This section searches 8 crystals that contain germanium for a formation energy of -1.0400 eV/atom within 0.0400 eV/atom. Each candidate is calculated in turn with PBE+SOC in the unnamed plane-wave code. For each candidate, the mean nearest-neighbour distance is already known from earlier calculations:

```
candidate  structure  mean nearest-neighbour distance (Å)
TaGe           I-4m2                                 2.60
TiGe           I-4m2                                 2.57
Si3GeC2         P3m1                                 1.99
RbGeIBr2      P4/mmm                                 3.05
GaGe           I-4m2                                 2.69
GeSn3C2         P3m1                                 2.29
GePb3C2         P3m1                                 2.39
SiGe           I-4m2                                 2.59
```

The choice follows a trend from earlier results for crystals that contain germanium: where the mean nearest-neighbour distance is larger, the formation energy is mostly lower.

We begin with Si3GeC2, which gives 0.2045 eV/atom. We continue with SiGe, whose mean nearest-neighbour distance is larger at 2.59 Å, because the last result is too high. This yields 0.3205 eV/atom. The result for SiGe moves away from the target, against the rule of thumb, so the mean nearest-neighbour distance does not decide the matter on its own. To bring the result down, we take a crystal with a larger mean nearest-neighbour distance, namely RbGeIBr2 at 3.05 Å. Its result is -1.0609 eV/atom. This crystal is the one the search looks for, so it ends here.